The task is to pick, from 8 crystals of space group P-3m1, one with a volume per atom of 17.5 Å³, allowing 0.6 Å³ either way. The volume per atom of each candidate is calculated with PBE+D4 in VASP, one at a time. The table below gives the known mean atomic mass of each candidate.

| candidate | mean atomic mass (u) |
|---|---|
| Mg3Sb2 | 63 |
| MnO2 | 29 |
| CaMn2P2 | 42 |
| Al2O3 | 20 |
| MoS2 | 53 |
| EuZn2P2 | 69 |
| Ga3Ni2 | 65 |
| CdI2 | 122 |

A useful guide here comes from earlier results for crystals of space group P-3m1. In these, a higher mean atomic mass is mostly found together with a larger volume per atom, and we chose candidates accordingly.

We start with Al2O3. Its volume per atom is 11.4 Å³.

That lies below the target, so we move to CaMn2P2, which has a higher mean atomic mass of 42 u. The calculation gives 16.3 Å³.

From a linear estimate based on the last two results, a mean atomic mass of about 47 u should reach the target. The best match left is MoS2, at 53 u, which gives 17.1 Å³.

The crystal MoS2 meets the target with 17.1 Å³, after three runs.